To find the biaxial strain in the (0001) plane at which Al2O3 (R-3c) has a birefringence of 0.0056 (within 0.0010), I ran PBEsol calculations in VASP 6.6.1. Only -3, -2, -1 and 0 % are available as settings for the runs.

The first run, at 0 %, gives -0.0111. The first result, taken at the outermost setting, was under the target. The search can only move one way from there, so -1 % followed, giving -0.0028.

Linearly, the last two runs point to about -2.0 %. The nearest setting is -2 %, and the calculation there gives 0.0056. That is within the tolerance, so the search stops here.